Tuning the mean nearest-neighbour distance of SrZrHfSnO6 (R3m) by biaxial strain in the (0001) plane

To determine the biaxial strain in the (0001) plane that gives SrZrHfSnO6 (R3m) a mean nearest-neighbour distance of 2.1296 Å (within 0.0005 Å), I performed calculations with CHGNet 0.3.0 in the chgnet package. Calculations are available only at the following settings: -1.5, -1, -0.5 and 0 %.

The run at 0 %, with which I began, gives 2.1358 Å. The search has so far produced a value that is too high. As stretching a crystal usually moves its atoms apart, the setting to try next is −1 %. Its result is 2.1294 Å.

That is close enough to 2.1296 Å, and the search is complete. An interpolation between the runs puts the setting for exactly 2.1296 Å at roughly −0.969 %.